Matching a target elastic constant C12 across crystals that contain zinc

Which of 14 crystals that contain zinc reaches an elastic constant C12 of 123 GPa, within 4 GPa? We answer this with SevenNet-l3i5+D3(BJ) in SevenNet, calculating one candidate at a time. Earlier calculations give the formation energy of each candidate, listed below.

| candidate | structure | formation energy (eV/atom) |
|---|---|---|
| ZnO | P4_2/mnm | -1.41 |
| MgZnSe2 | P3m1 | -0.93 |
| ZnCdSe2 | R3m | -0.59 |
| ZnSnO2 | I4mm | -1.26 |
| Zn4SiSnO8 | I-4 | -1.72 |
| HfZn4SiO8 | I-4 | -2.10 |
| ZnHgSeS | R3m | -0.43 |
| ZnPbP2 | I-42d | 0.08 |
| ZnS | wurtzite | -0.87 |
| HfZn2PbO6 | R3 | -1.88 |
| ZnAl2SnO6 | P-3m1 | -2.17 |
| Zn2GeSnO6 | R3 | -1.58 |
| Zn3Cd2Te5 | R3m | -0.37 |
| ZrZnO3 | R3c | -2.54 |

Among crystals that contain zinc, a higher formation energy mostly goes with a lower elastic constant C12, according to earlier results. The search uses this to pick candidates. We start with ZnS, whose elastic constant C12 comes out as 61 GPa. Since the value is too low, we move to a lower formation energy and calculate HfZn4SiO8 (-2.10 eV/atom), which yields 105 GPa. To raise the value, the next candidate is ZrZnO3, with a lower formation energy of -2.54 eV/atom. It gives 137 GPa. A linear estimate through the last two results gives a formation energy of about -2.35 eV/atom for the target. ZnAl2SnO6, at -2.17 eV/atom, comes closest among those left and yields 125 GPa. This crystal meets the target, and the search ends.